Which of 9 crystals with the half-Heusler structure has an effective electron mass of 0.7 mₑ, within 0.1 mₑ? Runs with LDA in FLEUR test one candidate at a time. The structures used here come from a relaxation with PBEsol. That step came first. For each candidate, earlier calculations provide the minimum direct gap. These values are listed below.

| candidate | minimum direct gap (eV) |
|---|---|
| ZrCoAs | 2.0 |
| ZrCoSb | 1.8 |
| ZrPdGe | 1.2 |
| ZrPtGe | 1.9 |
| TiPdGe | 1.5 |
| ZrCoBi | 1.7 |
| ZrCoP | 2.0 |
| HfNiSi | 1.1 |
| HfNF | 4.0 |

Earlier data on crystals with the half-Heusler structure: minimum direct gap and effective electron mass mostly rise together. So a larger minimum direct gap points to a larger effective electron mass. This guides the selection.

First candidate: HfNF. Its effective electron mass comes out at 1.0 mₑ.

Too high. So the next candidate has a smaller minimum direct gap. This is ZrCoP, at 2.0 eV. Result: 2.5 mₑ.

This step went away from the target, although the rule of thumb said otherwise. So the minimum direct gap does not explain everything. ZrCoP is set aside, and the search continues. Since the result was too high, we chose ZrPdGe, with a smaller minimum direct gap of 1.2 eV. It gave 0.7 mₑ.

The result is within the tolerance. This crystal is the answer. The search took three runs.